Goal: the pressure at which SiC (P6_3mc) has a volume per atom of 10.317 Å³, within 0.020 Å³. Calculations with MACE-MPA-0 in MACE. Choice of setting is restricted to 0, 3, 6 and 9 GPa.

First run at 0 GPa: 10.581 Å³. The result so far is too high, and pressure lowers the volume per atom. 6 GPa is therefore next and gives 10.306 Å³. Done: 6 GPa gives 10.306 Å³, close enough to 10.317 Å³, in two runs. Interpolated between the runs, the setting for exactly 10.317 Å³ is about 5.76 GPa.